# Picking out a crystal of wanted band gap from crystals that contain lead

Which of 9 crystals that contain lead has a band gap of 0.75 eV, within 0.10 eV? We calculate the band gap one candidate at a time with HSE06 in VASP. Structural relaxation was done separately, with rev-vdW-DF2.

The candidates and their known mean atomic masses are as follows.

| candidate | mean atomic mass (u) |
|---|---|
| BePbF4 (Pnma) | 48.7 |
| PbCSNCl (P2_1/m) | 60.1 |
| SnPb3Br8 (P-6m2) | 115.0 |
| PbBi2Te4 (R-3m) | 162.2 |
| SnPbI4 (R-3m) | 138.9 |
| TaPb3PO8 (R3m) | 74.0 |
| SnPbO2 (Cm) | 89.5 |
| BePbTeS (R3m) | 94.0 |
| Pb8Se5S3 (Pm) | 134.3 |

Among crystals that contain lead, a higher mean atomic mass has mostly gone with a smaller band gap in earlier results, and the search uses this as a guide. First up is BePbF4: 6.69 eV. Above target, so we choose a higher mean atomic mass. SnPbI4 (138.9 u) gives 2.58 eV. With the result too high, we turn to PbBi2Te4, which has a higher mean atomic mass (162.2 u). Result: 0.82 eV. Here the search ends, since this is the crystal that was looked for.